The question here is which biaxial strain in the (10-10) plane brings the band gap of MgTe (wurtzite) to 2.74 eV, within 0.03 eV. I ran HSE06 in VASP to find it. The crystal structures were relaxed beforehand with PBEsol, not with the method used here. The available runs cover 0, +1.5, +3 and +4.5 % and nothing in between.

At +3 % the result is 2.93 eV.

The result lies above the target. I do not yet know which way to go, so I try +1.5 %, which gives 3.12 eV.

By a linear estimate from the last two runs, the target lies near +4.5 %. I run the closest available setting, +4.5 %, and get 2.73 eV.

That is within the tolerance, so I ended the search here after three runs.